Using SCAN in VASP 6.6.1, we look for the thickness of a film with (10-10) faces at which the band gap of AlN (wurtzite) equals 3.019 eV to within 0.005 eV. We took the structures as relaxed with PBEsol and did not relax them again. We can run the calculation at 5.4, 8.1, 10.8 and 13.5 Å, and at no other setting.

Our starting point is 13.5 Å, which gives 3.176 eV. Because the first run already sat at the end of the range and came out too high, every remaining setting lies on one side of it. We therefore continued with 10.8 Å and obtained 3.119 eV. We moved in the right direction, but not far enough. The next run is at 8.1 Å, further on, and gives 3.030 eV. The last step went the right way but not far enough, so we go on to 5.4 Å. It gives 3.017 eV. With this result inside the tolerance, the search is complete. It took four runs in total.